Worked example: the biaxial strain in the (001) plane at which GeC (rock salt) reaches a given density

At what biaxial strain in the (001) plane does the density of GeC (rock salt) reach 6.68 g/cm³, to within 0.02 g/cm³? We answer this with calculations using LAK in VASP 6.6.1. Runs are available at -3, -1.5, 0, +1.5 and +3 % only, so the answer must be sought among these settings.

Starting at +3 %, the result is 6.54 g/cm³.

It is known that stretching a crystal usually lowers its density. With the present result too low, that points us towards 0 %, and the calculation there gives 6.79 g/cm³.

From a linear estimate, about +1.3 % should hit the target. The closest available setting is +1.5 %, and its result is 6.68 g/cm³.

That result is close enough to the target of 6.68 g/cm³, and the search ends after three runs.